Which of 14 crystals of space group Cm has a minimum optical phonon frequency of 152.0 cm⁻¹, within 4.0 cm⁻¹? The minimum optical phonon frequency is calculated with PBE in the unnamed code, one candidate at a time. Earlier calculations provide the bulk modulus of all candidates. They are listed here.

```
candidate   bulk modulus (GPa)
Sc2AlInN4                  193
ZnCd2HgSe4                  46
Al4As2PN                    85
Al3GaO6                    177
In5BN6                     139
TaNb2Sb3                   130
AlGa5N6                    176
AlWMo2N4                   126
GaAlN2                     183
GaIn2Sb2As                  43
Zn4Te2SeS                   51
Zn3CdSeS3                   61
TaNb3As2P2                 177
GaIn2Sb2P                   46
```

For crystals of space group Cm, earlier results link the bulk modulus to the minimum optical phonon frequency: where the bulk modulus is higher, the minimum optical phonon frequency is mostly higher. The choice of candidates follows this.

First, ZnCd2HgSe4 is calculated: 24.6 cm⁻¹. This is too low, so a crystal with a higher bulk modulus is next: GaAlN2, at 183 GPa. It gives 151.6 cm⁻¹. This crystal satisfies the target, and no further candidates are needed.